Task: among 12 crystals that contain titanium, find one with a formation energy of -2.4084 eV/atom, within 0.1000 eV/atom. I compute one candidate at a time, using PBEsol in CP2K 2026.2.

The mean atomic mass of each candidate is already known:

| candidate | structure | mean atomic mass (u) |
|---|---|---|
| TiSiO4 | F222 | 23.32 |
| TiSnPbC | Pmm2 | 96.45 |
| Ti2NbAl5Co4 | Pm | 46.61 |
| Ti3Pt | Pm-3n | 84.67 |
| TiMoN | R3m | 52.61 |
| TiNb5CrWC4 | Pm | 66.36 |
| NaTi2BiO6 | C2/m | 42.37 |
| TiAlPd2 | Heusler | 71.92 |
| Ti4ZnPt | C2/m | 75.32 |
| HfTiN2 | R3m | 63.59 |
| BaSrZrTiO6 | Pmm2 | 46.00 |
| ZrTiSiGe | Pmmm | 59.95 |

For crystals that contain titanium, I know from earlier results that the formation energy is mostly higher when the mean atomic mass is higher. I pick candidates accordingly.

First candidate: TiSnPbC. Result: 1.0276 eV/atom. The result is above the target, so the next pick has a lower mean atomic mass. That is NaTi2BiO6, with 42.37 u, and it gives -2.4017 eV/atom. That is the crystal sought. I needed two runs to find it.